**Searching chlorine-doped crystals that contain sulfur for a given substitution energy**

Which of 10 chlorine-doped crystals that contain sulfur has a substitution energy of 0.638 eV, to within 0.060 eV? The substitution energy is calculated with PBE+D3(BJ) in the unnamed plane-wave code, one candidate at a time. The distance to the site's neighbours of every candidate is already known from earlier calculations. The values are these.

| candidate | crystal structure | defect | mean distance to neighbours (Å) |
|---|---|---|---|
| TaSnSe2S2 | Pm | Cl-doped, cell of 24 atoms | 2.7696 |
| ZrSeS | P3m1 | Cl-doped, cell of 27 atoms | 2.6960 |
| NbWS4 | P-6m2 | Cl-doped, cell of 24 atoms | 2.4816 |
| HfS2 | CdI2 type | Cl-doped, cell of 27 atoms | 2.6716 |
| Hf4SeS7 | P3m1 | Cl-doped, cell of 36 atoms | 2.6804 |
| TaWSe3S | P3m1 | Cl-doped, cell of 24 atoms | 2.5656 |
| WMo3Te7S | Pm | Cl-doped, cell of 48 atoms | 2.4903 |
| Hf2Te2SeS | Cm | Cl-doped, cell of 24 atoms | 2.6521 |
| Sn4Te3Se2S3 | Pm | Cl-doped, cell of 24 atoms | 2.8365 |
| VMoS4 | P-6m2 | Cl-doped, cell of 24 atoms | 2.4528 |

For chlorine-doped crystals that contain sulfur, earlier results link a larger distance to the site's neighbours with a lower substitution energy in most cases. That trend steers the choice of candidate. The first candidate is Cl-doped ZrSeS, with a substitution energy of -0.858 eV. That is too low, so next comes a crystal with a smaller distance to the site's neighbours: Cl-doped VMoS4, at 2.4528 Å. It gives 0.613 eV. That result meets the target of 0.638 eV, and the search stops after two runs.